## Exercise: a search through crystals of space group Cm that contain oxygen for a chosen minimum direct gap

In this exercise, we search 8 crystals of space group Cm that contain oxygen for one with a minimum direct gap of 1.3 eV, to within 0.1 eV. Each candidate is calculated separately with PBE+D3(BJ) in SIESTA 5.4.2. The table below lists the volume per atom for each candidate, taken from earlier calculations.

```json
[
  {"candidate": "AlGaO3", "volume per atom (Å³)": 10.2},
  {"candidate": "Al3InO6", "volume per atom (Å³)": 10.7},
  {"candidate": "Ga3InO6", "volume per atom (Å³)": 11.8},
  {"candidate": "GaInO3", "volume per atom (Å³)": 12.4},
  {"candidate": "Al2GaInO6", "volume per atom (Å³)": 10.8},
  {"candidate": "MgZn7O8", "volume per atom (Å³)": 12.0},
  {"candidate": "Zn3CdO4", "volume per atom (Å³)": 13.2},
  {"candidate": "LuAlGa2O6", "volume per atom (Å³)": 11.7}
]
```

Earlier results for crystals of space group Cm that contain oxygen show that those with a larger volume per atom mostly have a smaller minimum direct gap. We use this to guide the choice.

Our first run is for Zn3CdO4, which gives 0.5 eV.

The value is too low, so we choose MgZn7O8, which has a smaller volume per atom of 12.0 Å³. The calculation gives 1.2 eV.

This lies within the tolerance of the target, so we have found our crystal.